The band gap of BaMoS4 (I4_1/a) is to be brought to 2.167 eV, within 0.030 eV. The required thickness of a film with (001) faces is found by runs with HSE06@PBE, done in GPAW. For the structures, an earlier relaxation with r2SCAN was used. Calculations can be carried out at 4.1, 8.1, 12.2 and 16.2 Å, and at no other settings.

A first run at 12.2 Å gives 2.232 eV. The value is too high. Which way to go cannot be told from one run. A second run at 4.1 Å gives 2.784 eV. That step led away from the target. The next run is made at 16.2 Å, giving 2.150 eV. The tolerance is met, so no further runs are needed.